**Protocol: the biaxial strain in the (001) plane needed for a target density of Si11Sn (P-4m2)**

The question is at which biaxial strain in the (001) plane the density of Si11Sn (P-4m2) reaches 2.771 g/cm³, within 0.004 g/cm³. I answer it with PBEsol calculations in VASP. I can run the calculations only at the following settings: 0, +1, +2 and +3 %.

The first run, at 0 %, gives 2.806 g/cm³. The last run left the value too high. Given that stretching a crystal usually lowers its density, the next setting should be +2 %. With it I get 2.743 g/cm³. The linear estimate from the last two runs is about +1.1 %. The closest setting is +1 %. It gives 2.774 g/cm³. This is within the tolerance, so I stop here.